# Volume per atom of Zr3HfO8 (P-4m2) against biaxial strain in the (001) plane, aiming for a target value

Runs with MACE-MPA-0+D3(BJ) in MACE are used to pin down the biaxial strain in the (001) plane at which the volume per atom of Zr3HfO8 (P-4m2) equals 11.177 Å³, to within 0.050 Å³. For reference, the available settings are -3, -1.5, 0, +1.5 and +3 %, and no others.

The first run, at 0 %, gives 11.419 Å³. -1.5 % was chosen next because stretching a crystal usually gives it more volume and the last value was too high. It comes out at 11.168 Å³. Inside the tolerance, so no further runs are needed. Two runs in all.